Aim of this series: pick out, from 9 crystals with the Heusler structure that contain gallium, a crystal with an elastic constant C12 of 31 GPa within 7 GPa, calculating one candidate at a time with MACE-MPA-0 in MACE.

The table below records the formation energy of the candidates, taken from earlier calculations.

```
candidate	formation energy (eV/atom)
Ga2AgAu	-0.037
GaFeCo2	-0.234
LiMg2Ga	-0.176
Ga2AuPd	-0.293
Li2LaGa	-0.270
GaNi2Ru	-0.012
GaCoRe2	0.302
LiGa2Au	-0.324
MnGaCo2	-0.257
```

Earlier results for crystals with the Heusler structure that contain gallium showed that those with a higher formation energy mostly had a higher elastic constant C12. This guided the choice of candidates.

1. The first crystal calculated was Ga2AgAu, with a result of 71 GPa.
2. Since the value was too high, the next candidate needed a lower formation energy. LiMg2Ga, at -0.176 eV/atom, was run and gave 29 GPa.

That matched the target of 31 GPa within the tolerance, and the search among crystals stopped here.